# The band gap of La2Sn2O7 (Fd-3m) as a function of the strain along [001] under uniaxial stress

Calculations with VASP, using r2SCAN, are employed to determine the strain along [001] under uniaxial stress at which the band gap of La2Sn2O7 (Fd-3m) equals 3.46 eV to within 0.01 eV. Calculations are, however, available only at -3, -2, -1 and 0 %, so the answer must be drawn from these settings alone.

The calculation at 0 % returns 3.52 eV. At the extreme setting tried first, the value came out too high. This leaves only the settings on one side of it, and of these -1 % is the next to be tried, yielding 3.50 eV. A linear estimate from the last two points places the target near -3.0 %, so the next run is at -3 %, the closest setting available. It gives 3.42 eV. Taking the last two results to lie on a straight line gives an estimate of about -2.0 %, and the run is made at the nearest available setting, -2 %. It gives 3.46 eV. The result lies within the tolerance, so no further runs are needed.